### Searching over the biaxial strain in the (010) plane for a target in-plane stress in AlNi (C2/m)

We look for the biaxial strain in the (010) plane that brings the in-plane stress of AlNi (C2/m) to 2.4 GPa, with a tolerance of 0.6 GPa, using LDA calculations in SIESTA. Calculations can only be run at the following settings: -2, -1, +1 and +2 %.

Starting at -2 %, we obtain -5.7 GPa. At this stage the value is too low. We know that more stretching needs more tensile stress, so we move to +1 % and obtain 2.8 GPa. That is within the tolerance, so the search finishes after two runs. If we interpolate between the runs, exactly 2.4 GPa corresponds to about +0.86 %.